This workflow searches 9 crystals that contain selenium for one whose volume per atom equals 29.311 Å³ to within 0.400 Å³, calculating candidates one after another with PW91 in Quantum ESPRESSO 7.5. For all candidates the mean atomic mass is known in advance, as the following table shows.

| candidate | mean atomic mass (u) |
|---|---|
| VCu3Se4 (P-43m) | 69.7 |
| Mg2SeS (P3m1) | 39.9 |
| Cd2TeSe (P-4m2) | 107.8 |
| Cd2Hg2SeS3 (P3m1) | 100.1 |
| Cd2Pb2SeS3 (P3m1) | 101.8 |
| Zn2SeS (P3m1) | 60.4 |
| ZnSe (zinc blende) | 72.2 |
| NbCu3Se4 (P-43m) | 74.9 |
| PbSe (rock salt) | 143.1 |

In earlier results for crystals that contain selenium, crystals whose mean atomic mass is higher mostly have a volume per atom that is larger, which serves as a guide for the selection. The first candidate is NbCu3Se4, whose volume per atom comes out as 23.143 Å³. Since the result lies below the target, a crystal with a higher mean atomic mass is taken next: Cd2TeSe, at 107.8 u, which gives 32.900 Å³. The linear estimate from the last two results is a mean atomic mass of about 95.7 u. Among those left, Cd2Hg2SeS3 lies closest (100.1 u) and gives 27.400 Å³. A linear estimate based on the last two results points to a mean atomic mass of about 102.8 u, so Cd2Pb2SeS3, whose mean atomic mass of 101.8 u is nearest among those left, is calculated next. It gives 31.188 Å³. The search finishes without success after four runs. The computed values, read together with the selection rule, narrow the expected mean atomic mass to the range from 100.1 u to 101.8 u, and no candidate that has not yet been run lies within it. The closest of the completed calculations was for Cd2Pb2SeS3, which gave 31.188 Å³.